The question addressed here is at which pressure the lattice parameter a of BP (zinc blende) comes to 4.39 Å within 0.01 Å. Calculations with r2SCAN in VASP provide the answer. Runs can be carried out at 0, 5, 10 and 20 GPa, and at no other setting.

Starting at 0 GPa, the calculation returns 4.53 Å. The value obtained so far is too high. Since pressure usually shortens the lattice parameters, the next run uses 10 GPa, which gives 4.45 Å.

Following a straight line through the two latest results leads to about 17.5 GPa. The nearest setting, 20 GPa, produces 4.39 Å. After three runs, the search ends at 20 GPa, where the value of 4.39 Å meets the target.